I used r2SCAN+D3(BJ) in the unnamed code to find which of 8 crystals of space group C2/c that contain oxygen reaches a mean nearest-neighbour distance of 1.2013 Å. The tolerance was 0.0300 Å, and each run covered one candidate.

The mean atomic mass is already known for each candidate. Here it is:

| candidate | mean atomic mass (u) |
|---|---|
| ScTaO4 | 48.32 |
| Na2Al3AgO6 | 27.57 |
| H4C4NO | 8.21 |
| HgH3CSO3 | 32.85 |
| Ta2O5 | 63.13 |
| FeC5O5 | 17.81 |
| V2O5 | 25.98 |
| Sr2ScTaO6 | 49.71 |

Earlier results for crystals of space group C2/c that contain oxygen show that those with a higher mean atomic mass mostly have a larger mean nearest-neighbour distance. I used that to choose among the candidates.

The first candidate is V2O5. Its mean nearest-neighbour distance comes out as 1.6886 Å. The result is above the target. I moved to a crystal with a lower mean atomic mass, H4C4NO with 8.21 u. It comes out at 1.1166 Å. Too low, so I picked FeC5O5, whose mean atomic mass is higher at 17.81 u. Its result is 1.2009 Å. So this is the crystal that meets 1.2013 Å.